Which of 12 crystals of space group P-31m has a minimum optical phonon frequency of 98.28 cm⁻¹, within 4.00 cm⁻¹? I calculate the minimum optical phonon frequency candidate by candidate with MACE-MPA-0 in MACE 0.3.16. The table lists the known mean atomic mass of each candidate.

| candidate | mean atomic mass (u) |
|---|---|
| NiAuSn2 | 123.27 |
| Ti6NO2 | 37.02 |
| SrBi2O6 | 66.84 |
| CaPbSb4O12 | 51.46 |
| HfW5N6 | 98.48 |
| Co7Ni2 | 58.88 |
| Mn2N | 41.29 |
| Zr10AlSnPb6 | 127.84 |
| Ni2Ir7 | 162.55 |
| Al5GaAg6O12 | 43.49 |
| AuPdSn2 | 135.20 |
| Li2NbF6 | 24.53 |

Guide for the search: among crystals of space group P-31m, earlier results show that a higher mean atomic mass mostly comes with a lower minimum optical phonon frequency.

The first candidate is NiAuSn2, which gives 43.95 cm⁻¹. With the result below the target, I go to a lower mean atomic mass and calculate CaPbSb4O12 (51.46 u). It gives 61.22 cm⁻¹. Too low. The next candidate has a lower mean atomic mass: Li2NbF6 (24.53 u). The result is 139.01 cm⁻¹. Drawing a straight line through the last two results gives a mean atomic mass of about 38.63 u for the target. Of those left, Ti6NO2 is closest, at 37.02 u. The result is 141.89 cm⁻¹. For Ti6NO2, the value went the wrong way, contrary to the rule of thumb, so the mean atomic mass does not decide everything. I go on. With the result above the target, I go to a higher mean atomic mass and calculate Al5GaAg6O12 (43.49 u). It gives 60.79 cm⁻¹. The last value is too low. I continue with Mn2N, whose mean atomic mass of 41.29 u is lower, and get 100.54 cm⁻¹. This crystal is the one I was looking for, so the search ends here.